The question addressed here is which of 10 crystals of space group Imm2 reaches a band gap of 2.40 eV, allowing a deviation of 0.08 eV. Candidates were calculated singly with revPBE+D3 in SIESTA. Values of the mean nearest-neighbour distance from earlier calculations are available for all candidates and are shown in the table.

| candidate | mean nearest-neighbour distance (Å) |
|---|---|
| Cd3HgTe3S | 2.6616 |
| Mg2Zn3Te4Se | 2.6323 |
| Zn3Cd2Te4Se | 2.6445 |
| Zn3Be2Te4Se | 2.4905 |
| AlB3N4 | 1.5072 |
| ZnCd2Hg2S5 | 2.4857 |
| Zn3Hg2Te4Se | 2.6435 |
| In3Sb2P | 2.6755 |
| Cd3SeS2 | 2.5538 |
| Hg3SeS2 | 2.5718 |

For crystals of space group Imm2, earlier results indicate that the band gap is mostly smaller where the mean nearest-neighbour distance is larger. The choice of candidates follows this tendency.

The first candidate is Zn3Be2Te4Se, whose band gap comes out as 1.92 eV.

The next candidate is ZnCd2Hg2S5, selected for its smaller mean nearest-neighbour distance of 2.4857 Å, since the previous value was too low. Its result is 0.81 eV.

With ZnCd2Hg2S5, the result departed from the target despite the rule of thumb. Other factors besides the mean nearest-neighbour distance evidently play a part, and the search goes on. As the result falls short of the target, the search moves to a smaller mean nearest-neighbour distance. The next candidate, AlB3N4 (1.5072 Å), yields 2.37 eV.

This crystal meets the target within the tolerance and is the one sought.